Pressure needed for the target volume per atom of ZnS (R3m)

At which pressure does the volume per atom of ZnS (R3m) come to 17.557 Å³, within 0.200 Å³? We answer this with PBEsol calculations in Quantum ESPRESSO 7.5. The available settings are limited to 0, 3, 6 and 12 GPa.

We start at 0 GPa and obtain 19.185 Å³. So far the result is too high, and pressure lowers the volume per atom. The search therefore moves to 6 GPa, giving 17.960 Å³. Right direction, too short a step. We continue to 12 GPa and get 17.065 Å³. The search ends without a match. Between the neighbouring settings 6 GPa and 12 GPa the result crosses 17.557 Å³, but neither falls within tolerance. 6 GPa comes closest, with 17.960 Å³, and a straight line between the two gives about 8.7 GPa.